We search for the share of Cd replaced by Mg that brings the bulk modulus of CdO (rock salt) to 142.87 GPa within 1.00 GPa, using PBE in VASP 6.6.1. Runs are available at 0, 25, 50, 75 and 100 % and at no other setting.

The search begins at 0 %, which gives 125.90 GPa.

Because the first run sits at an extreme setting and falls short of the target, every remaining candidate lies on one side of it. The next run uses 50 % and yields 136.54 GPa.

Drawing a straight line through the last two results places the target near 80 %. We take 75 %, the nearest setting we can use, and obtain 143.32 GPa.

With this the search reaches 142.87 GPa within the tolerance and stops.